Target: a volume per atom of 10.352 Å³ for CoPdO2 (R-3m), within 0.030 Å³. The setting varied is pressure, and the volume per atom is calculated with optB88-vdW using CP2K. Only the following settings can be checked: 0, 3, 6 and 12 GPa.

First, at 6 GPa: 10.273 Å³.

So far the value is too low, and pressure lowers the volume per atom. On that basis 0 GPa is next. Outcome: 10.562 Å³.

A straight line through the last two runs reaches the target at about 4.4 GPa. The nearest available setting is 3 GPa, which gives 10.410 Å³.

Between 3 GPa and 6 GPa, which are adjacent settings, the results straddle the target of 10.352 Å³. Neither falls within tolerance, so the search stops with no setting found. 3 GPa comes closest with 10.410 Å³, and a straight line between the two results gives roughly 4.3 GPa.